### Pb2TeSe (Pmmm): finding the share of Se replaced by S that gives a target volume per atom

Using PBEsol in the unnamed code, we searched for the share of Se replaced by S at which Pb2TeSe (Pmmm) has a volume per atom of 30.34 Å³, within 0.08 Å³. Only 0, 33.3, 66.7 and 100 % are available as settings for the runs.

A first calculation at 0 % yields 30.92 Å³. Since the first run used an extreme setting and came out too high, the search could only continue in one direction. 33.3 % was next and gave 30.49 Å³.

We went further in the same direction, to 100 %. This gives 29.58 Å³. Between 33.3 % and 100 % the result crosses the target, so the next setting is 66.7 %. It gives 30.07 Å³. No setting met the tolerance. The target of 30.34 Å³ lies between the results for 33.3 % and 66.7 %, which are neighbouring settings, but neither result is close enough. The closest is 33.3 %, with 30.49 Å³. A straight line between the two results reaches the target at about 45 %.